**Selecting one of the crystals with the half-Heusler structure by its effective electron mass**

Aim: to find which of 15 crystals with the half-Heusler structure has an effective electron mass of 0.359 mₑ, within 0.080 mₑ. The effective electron mass is calculated with LDA in FLEUR, one candidate at a time. Structural relaxation preceded these calculations and was done with PBEsol. The band gap of each candidate is known from earlier calculations and is listed below.

```
candidate  band gap (eV)
ZrCoBi             1.009
ZrPtGe             1.254
ZrCoSb             1.076
ZrCoP              1.296
TiNiGe             0.674
HfNF               3.769
TaFeSb             0.826
ZrCoAs             1.228
TiCoSb             1.097
VCoSi              0.499
LuNiP              0.529
HfPtSi             1.338
TiPdGe             0.718
ZrPdGe             0.701
HfNiSi             0.741
```

Within crystals with the half-Heusler structure, the band gap and the effective electron mass have so far tended to rise together, those with a larger band gap mostly having a larger effective electron mass. This informs the selection. The calculation of HfNF, as first candidate, yields 1.044 mₑ. The result exceeds the target. The next candidate therefore has a smaller band gap: HfPtSi (1.338 eV), which gives 1.053 mₑ. Deviation from the rule for HfPtSi: result further from target. The band gap is not all that counts. Search continued. Since the value lies above the target, VCoSi is chosen for its smaller band gap of 0.499 eV. Its result is 0.317 mₑ. This is the crystal that was sought, and the search ends.